### Setting the shear strain between [010] and [100] for a given mean nearest-neighbour distance of ZrSi (Pnma)

It is to be determined at which shear strain between [010] and [100] a mean nearest-neighbour distance of 2.565 Å ± 0.002 Å is obtained for ZrSi (Pnma). PBEsol calculations are run in VASP 6.6.1 for this. No settings other than 0, +1.12, +2.25 and +3.38 % are accessible for the runs.

A starting run at +1.12 % yields 2.579 Å. Too high a value is found, but one run does not show the direction. A second run at 0 % gives 2.589 Å. A straight line through the last two runs reaches the target at about +2.7 %. The nearest available setting, +2.25 %, gives 2.569 Å. Since the last step was in the right direction but too small, +3.38 % is calculated next, yielding 2.559 Å. Between the neighbouring settings +2.25 % and +3.38 % the target of 2.565 Å is crossed, yet neither result falls within the tolerance. The best result, 2.569 Å, was obtained at +2.25 %. If a straight line is drawn between the two results, 2.565 Å is reached at about +2.7 %.